The aim was to find the strain along [110] under uniaxial stress that brings the volume per atom of CuPd (CsCl type) to 12.63 Å³, within a tolerance of 0.01 Å³, on the basis of LDA calculations carried out in VASP. Runs can be carried out only at -2, -1, 0, +1 and +2 %, with no intermediate settings.

Starting at −2 %, we obtain 12.59 Å³. It is known that stretching a crystal usually gives it more volume. As the value reached so far is too low, the search moves to the side this points to, where 0 % gives 12.63 Å³. The result lies close enough to 12.63 Å³ to fall within the tolerance, and no further runs are needed.